**Searching crystals of three elements for a given bulk modulus**

I searched 10 crystals of three elements for a bulk modulus of 46.9 GPa, with a tolerance of 4.0 GPa, calculating one candidate at a time with SevenNet-0+D3(BJ) in SevenNet. For each candidate, the volume per atom is known from earlier calculations and is shown below.

| candidate | structure | volume per atom (Å³) |
|---|---|---|
| LiBS2 | I-42d | 14.6 |
| LaNdO3 | P3m1 | 15.8 |
| Zr3HfS8 | I-42m | 20.1 |
| GaIn3Se4 | Cm | 28.6 |
| Al4BiSb3 | P-4m2 | 29.9 |
| GePbO4 | Pmn2_1 | 11.9 |
| Ga4BiSb3 | P-4m2 | 29.5 |
| Sc4Zr3O12 | R-3 | 12.2 |
| SnSiO4 | R-3m | 22.3 |
| ScInO3 | C2/m | 12.8 |

For crystals of three elements, earlier results show that those with a larger volume per atom mostly have a lower bulk modulus, so I used that to guide the choice.

I began with SnSiO4. Its bulk modulus comes out at 100.6 GPa.

Since the value is too high, the next choice is Ga4BiSb3, whose volume per atom is larger at 29.5 Å³. The result is 46.7 GPa.

This crystal is the one I was searching for.